Target: Debye temperature = 778.9 K ± 20.0 K. Candidates: 8 crystals of space group F-43m. Method: PET-MAD-S 1.6+D3(BJ) in UPET, one candidate per run.

The following table gives the known mean atomic mass of all candidates.

| candidate | mean atomic mass (u) |
|---|---|
| LiTiAlPd | 47 |
| SiGe5N8 | 36 |
| HfSi4GeN8 | 34 |
| LiZrAlPd | 58 |
| Si4GePbN8 | 36 |
| LiHfAlPd | 80 |
| CsRbSnCl6 | 61 |
| TiSi4GeN8 | 25 |

Among crystals of space group F-43m, a higher mean atomic mass has in earlier results mostly gone with a lower Debye temperature. The choice of candidates follows this rule.

Run 1: LiZrAlPd, 419.6 K.

Too low. Next: Si4GePbN8, with a lower mean atomic mass (36 u). Result: 777.2 K.

This is the crystal sought. The search is complete after two runs.